Out of 9 crystals that contain sodium, the goal is one with a density of 6.7 g/cm³, within 0.2 g/cm³. Candidates are calculated one after another with r2SCAN in GPAW 26.7.0. The mean atomic mass is already known for every candidate, as listed below.

```
candidate              mean atomic mass (u)
NaI (CsCl type)                        74.9
NaLaHf2O6 (I-42m)                      61.5
NaAlGe (half-Heusler)                  40.9
Na5Li3 (Im-3m)                         17.0
NaTiCu3Se4 (P-43m)                     64.2
Na2S (antifluorite)                    26.0
NaPb (R-3m)                           115.1
NaAlGe (P4/nmm)                        40.9
Na2BrF (P4/mmm)                        36.2
```

Looking at earlier results for crystals that contain sodium, the ones with a higher mean atomic mass mostly show a higher density, so the mean atomic mass serves as a guide in the choice.

For Na2S, the first one tried, the density is 1.9 g/cm³.

Too low. A higher mean atomic mass should help, so NaI is next, with a mean atomic mass of 74.9 u, and it gives 3.8 g/cm³.

To bring the value up, the next candidate needs a higher mean atomic mass. That is NaPb, with 115.1 u, which gives 6.6 g/cm³.

So this crystal is the one, found after three runs.